Share of Se replaced by Te and the lattice parameter b of SiSnSe3S (single layer)

This section determines, by PET-OMat-S calculations in UPET 0.3.1, the share of Se replaced by Te for which the lattice parameter b of SiSnSe3S (single layer) is 6.70 Å, within 0.02 Å. Results may be obtained at 0, 16.7, 50, 83.3 and 100 %, but not at intermediate or other settings.

A first calculation at 83.3 % gives a value of 6.61 Å.

The result falls short of the target, but one run does not indicate the direction of change. A second run at 16.7 % gives 6.42 Å.

The direction of the last step was wrong. A run at 100 %, on the opposite side, yields 6.69 Å.

This satisfies the tolerance. In total the search comprised three runs.